## Search for a given band gap among crystals that contain barium

Among 8 crystals that contain barium, one with a band gap of 2.94 eV, within 0.10 eV, was sought. Candidates were calculated one after another with HSE06+D3(BJ), using VASP 6.6.1. The geometries used here came from an earlier relaxation with PBEsol. The candidates are listed below with their known mean atomic mass.

| candidate | mean atomic mass (u) |
|---|---|
| BaSrZnAs2 (P3m1) | 88.0 |
| BaCu2O2 (I4_1/amd) | 59.3 |
| BaSrHgAs2 (P3m1) | 115.1 |
| BaAgSF (P4/nmm) | 74.1 |
| BaSrCu4O4 (I-4m2) | 54.3 |
| BaCuSF (P4/nmm) | 63.0 |
| BaSe (rock salt) | 108.2 |
| BaSrCdAs2 (P3m1) | 97.4 |

Among crystals that contain barium, a higher mean atomic mass had mostly gone with a smaller band gap in earlier results. The choice was guided by this. For the first candidate, BaSe, the result was 2.72 eV. Since the value fell short of the target, the next candidate was BaSrCdAs2, with a lower mean atomic mass of 97.4 u. Its result was 0.32 eV. The result for BaSrCdAs2 moved away from the target, against the rule of thumb, so the mean atomic mass was not all that counted. A candidate with a lower mean atomic mass was needed because the result was too low. BaSrCu4O4, with 54.3 u, gave 2.88 eV. This crystal matched the target of 2.94 eV, and the search was ended after three runs.